### Finding the biaxial strain in the (100) plane at which K2NbSbO6 (Pmm2) reaches a target volume per atom

Finding the biaxial strain in the (100) plane at which the volume per atom of K2NbSbO6 (Pmm2) is 12.943 Å³, within 0.040 Å³, took several PET-OMat-S calculations in UPET 0.3.1, which I describe below. Bear in mind that the calculations can be set up at -3, -2, -1 and 0 % and at no other settings.

To begin with I tried −3 %, which gave 12.630 Å³. Since the value was too low and stretching a crystal usually gives it more volume, the sensible next step was −2 %. It gave 12.841 Å³. Going on in the same direction, to −1 %, seemed the natural next step, since the last one had not gone far enough. The result there was 13.053 Å³. No setting reached the target in the end. −2 % and −1 % are neighbours among the available settings, and 12.943 Å³ lies between their results, yet neither result falls within the tolerance. The closer of the two is −2 %, with 12.841 Å³, and a straight line between them reaches the target at about −1.5 %.